Dependence of the density of Sc7InN8 (P2/m) on the strain along [001] under uniaxial stress

Calculations with PBE, performed in VASP 6.6.1, are used to find the strain along [001] under uniaxial stress at which Sc7InN8 (P2/m) has a density of 4.827 g/cm³, allowing a deviation of 0.005 g/cm³. Calculations are available only at the settings -3.6, -2.4, -1.2 and 0 %.

The search begins at 0 %, where the result is 4.794 g/cm³. It is established that stretching a crystal usually lowers its density. Since the value so far is too low, the search moved to -1.2 %, where the calculation gave 4.830 g/cm³. This meets the target of 4.827 g/cm³ within the tolerance, and the search concludes after two runs. Exactly 4.827 g/cm³ would correspond, by interpolation between the runs, to about -1.10 %.